Adjusting pressure to reach a set density for Li2TaSbO6 (R3)

Objective: a density of 6.892 g/cm³ ± 0.030 g/cm³ for Li2TaSbO6 (R3), reached by adjusting the pressure. Method: PBE, run in Quantum ESPRESSO. Calculations are restricted to the settings 0, 3, 6, 9 and 12 GPa.

Starting at 0 GPa, the result is 6.376 g/cm³. Status: the value is too low. It is known that pressure raises the density. Setting 3 GPa lies on the side this indicates, and its result is 6.514 g/cm³.

A straight line through the last two runs reaches the target at about 11.2 GPa. The nearest available setting, 12 GPa, gives 6.888 g/cm³. That meets the target of 6.892 g/cm³ within the set tolerance, so no further runs are needed.